The aim is to find the biaxial strain in the (001) plane that brings the minimum direct gap of Ga2In6Se5S3 (Pm) to 0.928 eV, with a tolerance of 0.020 eV. Runs were done with PBEsol+D3(BJ) in GPAW 26.7.0. The crystal structures had been relaxed beforehand with PBE+D3(BJ), a different method from the one used here. Only a fixed set of settings can be used for the runs, namely -2.4, -1.6, -0.8 and 0 %.

The initial run was done at 0 % and yields 0.468 eV. −0.8 % was taken next, giving 0.618 eV. This follows because the first run, made at an extreme setting, was too low, so only settings on one side were left.

A linear estimate from the last two runs puts the target at about −2.45 %. The closest setting available, −2.4 %, was used and gives 0.923 eV. The target of 0.928 eV is thus met within tolerance, and the search stops here.

All runs described above are listed below in the order in which they were carried out.

\begin{tabular}{lr}
\hline
strain (\%) & minimum direct gap (eV) \\
\hline
0 & 0.468 \\
-0.8 & 0.618 \\
-2.4 & 0.923 \\
\hline
\end{tabular}